# Biaxial strain in the (001) plane as a handle on the band gap of Si3GeO8 (C2)

The question is at which biaxial strain in the (001) plane the band gap of Si3GeO8 (C2) reaches 5.419 eV, within 0.008 eV. I answered it with LAK calculations in VASP 6.6.1. The structures themselves come from an earlier relaxation with r2SCAN, not with the method used here. The calculations can only be done at -1, 0, +1 and +2 %. Any answer has to come from that set.

Starting at +1 %, the result is 5.475 eV. That's too high, and from one run there's no telling which way to go, so the second run is at -1 %. It gives 5.574 eV. From the last two runs, a linear estimate gives about +2.1 %. The next run is at +2 %, the closest setting available, and it gives 5.422 eV. This one is inside the tolerance, which ends the search.